The mean nearest-neighbour distance of BiS (P-3m1) as a function of shear strain between [1-100] and [0001]

Our task is to find the shear strain between [1-100] and [0001] that brings the mean nearest-neighbour distance of BiS (P-3m1) to 2.8331 Å, within 0.0005 Å. Each trial is a calculation with rev-vdW-DF2, run in Quantum ESPRESSO. Not every setting can be computed. The runs are limited to 0, +1.2, +2.4 and +3.6 %.

We start at +2.4 %. The result is 2.8372 Å. That is too high. One run does not show which way to go, so a second run follows at 0 %. It gives 2.8438 Å.

Drawing a straight line through the last two results, we expect the target near +3.9 %. We run at +3.6 %, the closest setting available, and obtain 2.8333 Å. That value is near enough to the target, so we stop after three runs.

The runs described so far are gathered below. Each row is one run, listed in the order in which it was made.

| strain (%) | mean nearest-neighbour distance (Å) |
|---|---|
| 2.4 | 2.8372 |
| 0 | 2.8438 |
| 3.6 | 2.8333 |